Here we search 10 crystals that contain lanthanum for one whose Young's modulus comes to 241.7 GPa within 6.0 GPa. Calculations with SevenNet-l3i5 in SevenNet are run for one candidate at a time.

Earlier calculations already give the formation energy of each candidate, as listed in the following table.

```
candidate    structure  formation energy (eV/atom)
La2TiPbO6          R-3                       -2.81
CsLaBi2O7       P4/mmm                       -1.54
KLaNb2O6        P4/mmm                       -2.67
La2HSe2F         P-6m2                       -2.28
LaScAl2O6       P4/mmm                       -3.07
La2MnCoSiGe         Pm                       -0.59
CsLaIrO4          I4mm                       -1.69
LaTeO             Cmce                       -2.46
Li3La2YO6         C2/m                       -2.76
LaGa2BiO6       P4/mmm                       -1.97
```

For crystals that contain lanthanum, earlier results show that the formation energy and the Young's modulus mostly move in opposite directions, so that a higher formation energy goes with a lower Young's modulus. We used this trend to pick the next candidate.

We start with LaGa2BiO6. Its Young's modulus is 220.1 GPa. That is too low. The next candidate should have a lower formation energy, so we choose La2HSe2F, with -2.28 eV/atom, and obtain 99.5 GPa. Against the rule of thumb, La2HSe2F takes us further from the target. The formation energy is clearly not the whole story, but the search goes on. We need to bring the value up, so the next crystal should have a lower formation energy. We pick LaScAl2O6 (-3.07 eV/atom) and get 240.1 GPa. With this result the crystal meets the requirement, and the search stops.